At which biaxial strain in the (0001) plane does the band gap of ScInO3 (P6_3/mmc) reach 3.132 eV, within 0.010 eV? r2SCAN calculations in VASP answer this. Relaxation of the structures had been done earlier, with PBEsol. You can run the calculation at -1, -0.5, 0, +0.5 and +1 %, but at no other setting.

We start at 0 % and obtain 2.995 eV. The value is too low, and with only one run the direction is open, so a second run is made at -0.5 %. Result: 3.065 eV. A straight line through the last two runs reaches the target near -0.98 %. The nearest available setting is -1 %, which gives 3.135 eV. The result is close enough to 3.132 eV, and the search ends here.